Search for a target density among crystals that contain sulfur

The question is which of 12 crystals that contain sulfur has a density within 0.090 g/cm³ of 5.736 g/cm³. PET-OMAD-S calculations in UPET are done for one candidate at a time. The mean atomic mass of each candidate is already known and is listed below.

| candidate | structure | mean atomic mass (u) |
|---|---|---|
| LiAgS | P4_2/mmc | 49.0 |
| Zr2Hf2Si4Se3S | I4mm | 76.7 |
| HgSnS2 | P-4m2 | 95.9 |
| Mg6Te2SeS3 | P31m | 48.0 |
| ZnCd3Se3S | Cm | 83.9 |
| LiAgS | Cmcm | 49.0 |
| Mg2SeS | P4/nmm | 39.9 |
| Cd8Te6SeS | F-43m | 111.0 |
| Al2HgS4 | I-4 | 54.7 |
| ScPb2BiS6 | Fm-3m | 86.1 |
| SrGeTeS6 | P-31c | 53.4 |
| Zn2SeS | R3m | 60.4 |

Among crystals that contain sulfur, a higher mean atomic mass has mostly gone together with a higher density in earlier results, and the choice was made accordingly.

1. Starting with SrGeTeS6, the calculated density is 3.625 g/cm³.
2. The value is below the target, and HgSnS2, with a higher mean atomic mass of 95.9 u, is tried next. It gives 5.480 g/cm³.
3. Too low a value calls for a higher mean atomic mass. The next candidate, Cd8Te6SeS with 111.0 u, gives 5.730 g/cm³.

This is the crystal being searched for, and the search ends after three runs.